Setting the Fermi velocity of NiPt (R-3m) by biaxial strain in the (0001) plane

Which biaxial strain in the (0001) plane gives NiPt (R-3m) a Fermi velocity of 3.32 ×10⁵ m/s? A deviation of up to 0.01 ×10⁵ m/s is accepted. The Fermi velocity is calculated with PBE in Quantum ESPRESSO. Runs are possible only at -1, 0, +1 and +2 %.

At +1 %, the result is 3.19 ×10⁵ m/s. This is too low. With a single run the direction is unknown, so we test 0 % and get 3.25 ×10⁵ m/s. The linear estimate from the last two runs is about -1.2 %. We take -1 %, the nearest available, and obtain 3.32 ×10⁵ m/s. This meets the target, 3.32 ×10⁵ m/s, within the tolerance. The search took three runs.